# Determination of the biaxial strain in the (0001) plane that sets the in-plane stress of Na3P (P6_3/mmc)

Target: an in-plane stress of 0.612 GPa for Na3P (P6_3/mmc), within 0.200 GPa. Variable: biaxial strain in the (0001) plane. Method: PET-MAD-S 1.6 in UPET. The available settings are restricted to -2, -1, +1 and +2 %.

Run 1 is made at -1 %. Result: -0.792 GPa. With the result too low, the search turns to the side indicated by physics: more stretching needs more tensile stress. Accordingly, +1 % is run next and returns 0.709 GPa.

The value is within the tolerance. The search ends. Interpolation between the runs places an exact value of 0.612 GPa at about +0.87 %.